Finding the pressure that gives LiRh2As (Heusler) the wanted mean nearest-neighbour distance

Our question is this: which pressure brings the mean nearest-neighbour distance of LiRh2As (Heusler) to 2.523 Å, to within 0.002 Å? To find out, we run calculations with PBEsol in Quantum ESPRESSO. For this question, the runs are limited to 0, 3, 6 and 12 GPa. Other settings cannot be computed here.

We start at 0 GPa and get 2.536 Å. Our result is too high, so we need to move the setting. We know that pressure usually brings the atoms closer together. That points us to 3 GPa, which gives 2.523 Å. That is close enough to the target of 2.523 Å, so the search stops here after two runs.